This search looks for the share of Ni replaced by Li that gives MgInNi2 (I4/mmm) a density of 5.52 g/cm³. The tolerance is 0.20 g/cm³. Each run uses PBEsol in SIESTA 5.4.2. Only 0, 25, 50, 75 and 100 % can be used. Other settings are not available for runs.

First run: at 100 %, the value is 3.44 g/cm³. No setting lies past the one used first. That first value was too low. The search can therefore move in one direction only. It moves to 50 %, which gives 5.50 g/cm³. The target is met. The search ends here, after two runs.